The aim of this numerical experiment is to find the shear strain between [0001] and [1-100] at which the minimum direct gap of GaN (wurtzite) reaches 3.56 eV, within 0.01 eV, using M06-SX calculations in VASP. The geometries entering the calculations had been obtained earlier by relaxation with r2SCAN. Runs are available at 0, +1.5, +3 and +4.5 % and at no other setting.

The first run, at 0 %, gives 3.58 eV. The extreme setting used in the first run produced a value that was too high, which leaves only one side of the range open. The run with +3 % follows and gives 3.51 eV. A linear estimate based on the two latest runs puts the target near +0.9 %. Running at +1.5 %, the nearest available setting, we obtain 3.55 eV. This lies within the tolerance around the target of 3.56 eV, so the search ends here after three runs.